Among 9 crystals of space group P2_1/c, a crystal with a Debye temperature of 208.07 K within 10.00 K is sought. The Debye temperature is obtained for one candidate after another from PET-OMat-S calculations in UPET. The following table summarises the volume per atom of the candidates, taken from earlier calculations.

```
candidate   volume per atom (Å³)
ZrO2                        12.0
TiCo2NiSi2                  12.2
Pd2SiGe                     15.9
PdIrGe2                     16.3
CoAgAs4                     18.0
TiO2                        10.0
BaPbS2                      31.9
MgNiTe4                     25.9
HfO2                        11.7
```

Within crystals of space group P2_1/c, earlier results show a lower Debye temperature for most of those with a larger volume per atom. This serves as a guide in choosing among the candidates.

Starting with Pd2SiGe, the calculation yields a Debye temperature of 312.40 K.

The result lies above the target, so CoAgAs4 is taken next because of its larger volume per atom of 18.0 Å³. It gives 309.68 K.

Since the result exceeds the target, the next candidate should have a larger volume per atom. This is MgNiTe4 (25.9 Å³), which gives 210.40 K.

This is the crystal that was sought, and the search ends.